We sought, among 10 films with (001) faces that contain oxygen, a crystal with an ionisation energy of 6.463 eV, within 0.100 eV. The ionisation energy was calculated for one candidate at a time with HSE06 in the unnamed code. The following table lists, for each candidate, the mean nearest-neighbour distance established in earlier calculations.

| candidate | crystal structure | film | mean nearest-neighbour distance (Å) |
|---|---|---|---|
| Ag2SO3(001) | P2_1/c | 9.4 Å | 1.7633 |
| Ag2SeO4(001) | Fddd | 6.3 Å | 1.8552 |
| NbGaO4(001) | P2/c | 9.9 Å | 1.8759 |
| ScVO4(001) | I4_1/a | 13.2 Å | 1.7773 |
| LaBiO4(001) | C2/c | 6.2 Å | 2.1154 |
| SrCoGe2O6(001) | C2/c | 7.9 Å | 1.8280 |
| Bi2SO2(001) | Pnnm | 5.7 Å | 2.2345 |
| GaBiO3(001) | Pcca | 9.9 Å | 1.8864 |
| Li2O(001) | Pnma | 8.7 Å | 1.8772 |
| Sr3SiO(001) | Pnma | 7.0 Å | 2.5911 |

The choice of the next candidate draws on earlier results for films with (001) faces that contain oxygen, in which a larger mean nearest-neighbour distance was mostly accompanied by a lower ionisation energy. The calculation for NbGaO4(001), the first candidate, gives 7.984 eV. The value lies above the target. The next candidate, LaBiO4(001), has a larger mean nearest-neighbour distance of 2.1154 Å and yields 6.489 eV. Its value matches the target of 6.463 eV within the tolerance, so this is the crystal being looked for.